Dependence of the volume per atom of ZnCd3Se2S2 (Pm) on the biaxial strain in the (001) plane

The aim is to find the biaxial strain in the (001) plane at which the volume per atom of ZnCd3Se2S2 (Pm) reaches 26.40 Å³, within 0.07 Å³. Calculations with SevenNet-0 in SevenNet 0.13.0 are used to answer this. Calculations are available only at the settings -2.4, -1.2, 0, +1.2 and +2.4 %.

Starting at +1.2 %, the calculation produces 26.75 Å³. The value so far is too high. Since stretching a crystal usually gives it more volume, the next run used 0 %, which gave 26.41 Å³. That result is within the tolerance, and the search is complete after two runs.